## Screening crystals that contain aluminium for a given formation energy

Using MACE-MPA-0 in MACE, the formation energy is calculated for candidates from a set of 15 crystals that contain aluminium, one after another, until one reaches -3.070 eV/atom within 0.100 eV/atom. Each candidate's mean atomic mass is known beforehand and appears in the following table.

| candidate | mean atomic mass (u) |
|---|---|
| TaAl2Ni (I-4m2) | 73.40 |
| Al3InSbAs2P (Pmm2) | 62.29 |
| Al2AsP (P3m1) | 39.96 |
| Al2Ga5InN8 (P-42m) | 39.34 |
| AlGaIn2P4 (R3m) | 56.28 |
| AlCu2AgTe4 (I-42m) | 96.54 |
| LaScAl2O6 (P4/nbm) | 33.38 |
| LiZnAl4Fe2Ni4 (Pm) | 43.89 |
| AlBiO3 (cubic perovskite) | 56.79 |
| Al2CS (P-4m2) | 24.51 |
| Al2O3 (Pbcn) | 20.39 |
| ZrHf3Al12 (Amm2) | 59.40 |
| AlIn2Sb2P (I-4m2) | 88.52 |
| Al2AgAu (P-1) | 89.70 |
| Al2PN (P3m1) | 24.74 |

Among crystals that contain aluminium, a higher mean atomic mass has mostly gone with a higher formation energy in earlier results, and the search makes use of this.

Starting with ZrHf3Al12, the search obtains a formation energy of -0.408 eV/atom.

This is too high, so the next candidate should have a lower mean atomic mass: Al2O3, with 20.39 u. It gives -3.079 eV/atom.

This crystal meets the target of -3.070 eV/atom within the tolerance, and the search ends after two runs.